The task is to determine the share of Zr replaced by Hf that brings the band gap of Zr3Si3N8 (R3) to 2.409 eV, allowing a deviation of 0.020 eV. Each run is a PBEsol calculation in VASP. Consider only 0, 33.3, 66.7 and 100 %, since runs at any other setting are not possible here.

The first run, at 66.7 %, gives 2.602 eV. The first value lies above the target. A second run at 33.3 % is needed to find the direction, and it yields 2.506 eV. We proceed further, to 0 %, because the previous step fell short. It gives 2.418 eV. The result is within the tolerance of the target value, so no further run is needed. The search took three runs.